Screening of crystals that contain carbon for a target maximum atomic spin moment

Among 8 crystals that contain carbon, the aim was to find one with a maximum atomic spin moment of 2.637 μB, within 0.060 μB. Each candidate was calculated separately with LDA in GPAW 26.7.0. Before these calculations, all structures had been relaxed with PBE.

Before the search, the density of states near the Fermi level of each candidate was collected from earlier calculations:

\begin{tabular}{lr}
\hline
candidate & DOS within 0.2 eV of the Fermi level (states/eV per atom) \\
\hline
TaCrC2 (R-3m) & 0.7 \\
CrMoC2 (R-3m) & 0.7 \\
Co3SnC (Pm-3m) & 1.0 \\
CoAuC2 (Amm2) & 1.0 \\
NbCrC2 (R-3m) & 0.8 \\
TaRuC2 (P4/mmm) & 0.8 \\
Ta2NbV2CrC4 (Pm) & 0.6 \\
ScMn5Sn2C2 (I4/mmm) & 1.3 \\
\hline
\end{tabular}

Among crystals that contain carbon, a higher density of states near the Fermi level had mostly come with a larger maximum atomic spin moment in earlier results, so this trend was followed when picking candidates. For the first candidate, CoAuC2, the maximum atomic spin moment was 1.511 μB. This was too low, so a crystal with a higher density of states near the Fermi level was chosen next: ScMn5Sn2C2, whose density of states near the Fermi level was 1.3 states/eV per atom. It gave 2.598 μB. This identified the crystal that had been sought, so no more candidates were checked.